We next determine the pressure that gives Mn3AlC (Pm-3m) a density of 6.42 g/cm³, within 0.01 g/cm³, through a series of PBE calculations in Quantum ESPRESSO. Runs are available at 0, 2.5, 5 and 10 GPa and at no other settings.

Our first calculation was done at 0 GPa. It yields 6.15 g/cm³. The value so far is too low. Since pressure raises the density, the next run moved to 5 GPa, which gave 6.29 g/cm³. A straight line through the last two runs reaches the target at about 9.6 GPa. The nearest available setting is 10 GPa, which gives 6.42 g/cm³. This is close enough to 6.42 g/cm³ to satisfy the tolerance, and the search stops at this point.